Search over pressure for a set Fermi velocity in Al (fcc)

For Al (fcc), the question is which pressure gives a Fermi velocity of 14.64 ×10⁵ m/s, to within 0.01 ×10⁵ m/s. It is answered with PBEsol calculations in SIESTA. Only the following settings can be calculated: 0, 3, 6, 9 and 12 GPa.

A first run at 0 GPa yields 15.03 ×10⁵ m/s. Too high at the first, end-of-range setting. That leaves settings on one side only. The next, 3 GPa, gives 14.86 ×10⁵ m/s. By a linear estimate the target lies at about 6.9 GPa. The nearest setting is 6 GPa, and it returns 14.72 ×10⁵ m/s. From the last two runs, a linear estimate places the target at roughly 7.7 GPa. The run at 9 GPa, the nearest setting, yields 14.64 ×10⁵ m/s. This is within the tolerance, so the search ends.